We look for a density of 3.935 g/cm³, within 0.200 g/cm³, among 15 crystals that contain aluminium. Each candidate is calculated in turn with SevenNet-0 in SevenNet 0.13.0.

For every candidate the mean atomic mass is known in advance. It is given in the table below.

```
candidate   structure  mean atomic mass (u)
Al2InSb2As       P3m1                  81.2
Al4GaP5           I-4                  33.3
Al5AsP4         I-4m2                  33.4
Al4CoNi3       P4/mmm                  42.9
LuAlGa2O6          R3                  43.7
YAlO3          I4/mcm                  32.8
AlIn2N3        Cmc2_1                  49.8
GaAl3N4            Cm                  25.8
AlGa2As3         C222                  65.2
KAlF4           I-4m2                  23.7
Al4Ni3Ag         R-3m                  49.0
AlFeF5           Immm                  25.4
Sc2AlGaN4      P4/mmm                  30.3
Ti4Al2CN        P-3m1                  33.9
Al2NiRu        P4/mmm                  53.4
```

Among crystals that contain aluminium, a higher mean atomic mass has mostly gone with a higher density in earlier results. The search uses this to pick candidates.

The first candidate is AlGa2As3, with a density of 4.569 g/cm³.

Since the value lies above the target, we take AlIn2N3, whose mean atomic mass is lower at 49.8 u. Its result is 5.882 g/cm³.

For AlIn2N3 the value went the wrong way. This shows that mean atomic mass is only a rough guide, and the search continues. Since the value lies above the target, we take Sc2AlGaN4, whose mean atomic mass is lower at 30.3 u. Its result is 4.826 g/cm³.

Above the target. Next is AlFeF5, with a mean atomic mass of 25.4 u, which is lower. The calculation gives 3.434 g/cm³.

A straight line through the last two results puts the target at a mean atomic mass of about 27.2 u. Of the crystals left, GaAl3N4 comes nearest, at 25.8 u, and gives 3.941 g/cm³.

This crystal is the one that was looked for, so the search stops here.